The transverse speed of sound of SrTe (rock salt) as a function of share of Sr replaced by Pb

To pin down the share of Sr replaced by Pb at which SrTe (rock salt) had a transverse speed of sound of 1.868 km/s, within 0.020 km/s, a series of PET-OMAD-S runs was made in UPET 0.3.1. Only a fixed set of settings was available for the simulations: 0, 25, 75 and 100 %.

At 100 %, the starting point, the result was 1.543 km/s. Since the first run, at one end of the settings, had landed too low, the remaining candidates all lay on one side of it. The calculation at 75 % followed and returned 1.593 km/s. The result moved toward the target without reaching it, so the search continued to 25 %, which gave 1.862 km/s. This result fell within the tolerance, so no further runs were needed. In all, the search took three runs.